**Selecting a crystal by maximum zone-centre phonon frequency without LO shift among crystals that contain tantalum**

SevenNet-l3i5 calculations in SevenNet are run one candidate at a time to find which of 14 crystals that contain tantalum has a maximum zone-centre phonon frequency without LO shift of 402 cm⁻¹, within 30 cm⁻¹. Each candidate's mean atomic mass is known beforehand and shown in the table below.

| candidate | mean atomic mass (u) |
|---|---|
| Na2TaNbO6 (Pmm2) | 42 |
| Ta3Al3N8 (Pm) | 53 |
| Na2TaSbO6 (R-3) | 44 |
| TiTaW (Imma) | 138 |
| ScTaGe4 (F222) | 86 |
| TiTaWMo (Cmm2) | 127 |
| Ta2MnFe (P4/mmm) | 118 |
| Ta5VN6 (P-62m) | 87 |
| Zr4TaC5 (I4/mmm) | 61 |
| Ba3Ti2TaO9 (Cmmm) | 56 |
| TiTaWSi6 (P2) | 65 |
| LaTaN2F2 (Cmc2_1) | 64 |
| Li5TaO5 (C2/m) | 27 |
| TaCoNiIr (Pmmm) | 123 |

The choice is guided by earlier results for crystals that contain tantalum: those with a higher mean atomic mass mostly have a lower maximum zone-centre phonon frequency without LO shift.

The search begins with Li5TaO5, which gives 717 cm⁻¹. Since the result is too high, TiTaWSi6 is chosen for its higher mean atomic mass (65 u). It gives 394 cm⁻¹. The search is complete, since this crystal's result is within the tolerance.